Which of these 13 crystals that contain yttrium comes to a volume per atom of 14.4 Å³, within 0.4 Å³? Each is calculated in turn with PBEsol using VASP 6.6.1. The table below gives the known mean atomic mass of every candidate.

\begin{tabular}{lrr}
\hline
candidate & structure & mean atomic mass (u) \\
\hline
YGa3N4 & Amm2 & 44.26 \\
YMn2Sb2 & P-3m1 & 88.46 \\
Y2AlCu3O6 & C2/m & 40.95 \\
Y2AgAu & Heusler & 120.66 \\
Y2MgO4 & I4/mmm & 38.02 \\
YAl4Ga3N8 & Cm & 32.38 \\
YSc4In3N8 & Pm & 45.33 \\
LiYCu4 & F-43m & 58.34 \\
YAsO4 & I4\_1/amd & 37.97 \\
YBiH2O4 & Pm & 45.49 \\
Y3AlGaN5 & Cm & 43.35 \\
La3YO6 & Cm & 60.16 \\
YAl4N5 & Immm & 26.69 \\
\hline
\end{tabular}

Among crystals that contain yttrium, a higher mean atomic mass has mostly gone with a larger volume per atom in earlier results, and the search uses this.

For Y3AlGaN5, calculated first, the result is 12.4 Å³. The result is below the target. We turn to LiYCu4, whose mean atomic mass is higher at 58.34 u, and obtain 14.6 Å³. This crystal is therefore the one sought, and the search ends after two runs.